## On the biaxial strain in the (001) plane required for a chosen minimum direct gap in Al2O3 (C2/m)

At which biaxial strain in the (001) plane does the minimum direct gap of Al2O3 (C2/m) come to 5.26 eV, within 0.02 eV? This question is addressed by PBE+D3 calculations performed with CP2K. Prior to these calculations, all structures were relaxed using PBEsol. The search is restricted to the discrete settings -3, -2, -1 and 0 %.

At 0 %, the first run returns 4.91 eV. The starting setting lay at the end of the available range and produced a value that was too low. Only settings on one side are thus admissible, and -2 %, tested next, gives 5.17 eV. A linear estimate based on the last two runs places the target near -2.7 %. The closest setting available is -3 %, which yields 5.26 eV. Agreement with 5.26 eV is thus achieved within the tolerance, concluding the search after three runs.